Among 10 films with (100) faces, the aim is to find one with an ionisation energy of 5.529 eV, within 0.100 eV, by calculating the ionisation energy with HSE06 in VASP 6.6.1 for one candidate after another. Prior to the calculations, PBEsol was used to relax the crystal structures.

Listed below is the band gap of each candidate, taken from earlier calculations.

| candidate | crystal structure | film | band gap (eV) |
|---|---|---|---|
| Sc2GeTe4(100) | I-4m2 | 8.7 Å | 1.1 |
| Cu2AgCl3(100) | I-4m2 | 5.7 Å | 2.7 |
| Pb3TeSeS(100) | I4mm | 4.4 Å | 1.9 |
| Si2Ge3Sn(100) | I-4m2 | 4.0 Å, H-capped | 2.2 |
| AlNO4(100) | P2_1 | 11.6 Å | 3.8 |
| Al3SbAs2(100) | Imm2 | 4.1 Å | 2.5 |
| ZrGeO4(100) | I-4m2 | 5.7 Å | 4.3 |
| Pb2SeS(100) | Pmn2_1 | 4.3 Å | 2.3 |
| AlIn2As3(100) | Imm2 | 8.4 Å | 1.8 |
| GeSnO4(100) | Cmmm | 9.7 Å | 2.0 |

For films with (100) faces, earlier results indicate that the ionisation energy is mostly higher where the band gap is larger. The search uses this as a guide.

The search starts with Sc2GeTe4(100), which gives 4.901 eV. Too low a result calls for a larger band gap, and AlIn2As3(100), with 1.8 eV, gives 5.474 eV. Since this is within the tolerance of the target value, this crystal is the one that was looked for, found after two runs.